## Target lattice parameter c of ZrHfPb2O6 (R3m): scan over pressure

This search looked for the pressure at which ZrHfPb2O6 (R3m) had a lattice parameter c of 14.6442 Å, within 0.0100 Å. All runs used PBE in VASP. Runs could be carried out only at 0, 1.5, 3 and 6 GPa.

At 0 GPa, the first calculation gave 14.7266 Å.

The value at that point was too high. Since pressure usually shortens the lattice parameters, the next run used 1.5 GPa, which gave 14.6489 Å.

This was within the tolerance, and the search ended there.